### Finding the share of Ta replaced by Fe that gives Ta (bcc) a chosen density

Task: find the share of Ta replaced by Fe that brings the density of Ta (bcc) to 14.10 g/cm³. The result may deviate by 0.20 g/cm³. We compute with EAM in LAMMPS 22 Jul 2025. The available settings are 0, 25, 50 and 75 %. No others can be used.

We start at 0 %. The result is 16.68 g/cm³. An extreme setting was tried first. The value there is too high. Only one direction is left open. Setting 50 % is run next. It yields 14.20 g/cm³. That lies within the tolerance. The search took two runs.